At which strain along [010] under uniaxial stress does Ta2NbN3 (Imm2) have a volume per atom of 10.785 Å³, within 0.008 Å³? Calculations with PET-MAD-S 1.6 in UPET provide the answer. The calculations can only be run at the following settings: -2.25, -1.5, -0.75 and 0 %.

Our first run is at −1.5 %. It gives 10.670 Å³. As stretching a crystal usually gives it more volume, and the present value is too low, the search moves towards −0.75 %. With this setting we obtain 10.727 Å³. A straight line through the last two runs reaches the target at about +0.01 %. The nearest setting available is 0 %, which gives 10.783 Å³. Since this lies within the tolerance, no further runs are needed. In total the search took three runs.

All of the runs discussed so far are collected in the following table in the order they were carried out.

```json
[
  {"strain (%)": -1.5, "volume per atom (Å³)": 10.670},
  {"strain (%)": -0.75, "volume per atom (Å³)": 10.727},
  {"strain (%)": 0, "volume per atom (Å³)": 10.783}
]
```